Matching a target density among crystals of three elements

The search looked for a density of 6.48 g/cm³, within 0.50 g/cm³, among 15 crystals of three elements. Each candidate was calculated in turn in SIESTA at the vdW-DF-cx level.

Below, the already known mean atomic mass is listed for every candidate.

| candidate | structure | mean atomic mass (u) |
|---|---|---|
| LaAgO3 | cubic perovskite | 59 |
| Ta2PdS6 | C2/m | 73 |
| GaAlSb2 | R3m | 85 |
| K2BrCl | R-3m | 48 |
| CsCdSb | P4/nmm | 122 |
| KNO3 | R3m | 20 |
| InSbTe3 | Cm | 124 |
| Cd6Se5S | P3m1 | 92 |
| TaWC | P3m1 | 126 |
| Zr3HfO8 | P-4m2 | 48 |
| MgCuO2 | P-6m2 | 30 |
| LiSbO3 | R-3 | 35 |
| HfW3N4 | C2/m | 98 |
| Y2H2C | I-4m2 | 38 |
| ZnCdBi4 | F222 | 169 |

Earlier results for crystals of three elements showed that those with a higher mean atomic mass mostly had a higher density, and this guided the choice of candidates.

For the first candidate, ZnCdBi4, the result was 8.65 g/cm³. Since the value exceeded the target, the next candidate was InSbTe3, with a lower mean atomic mass of 124 u. Its result was 6.54 g/cm³. This crystal matched the target of 6.48 g/cm³, and the search was ended after two runs.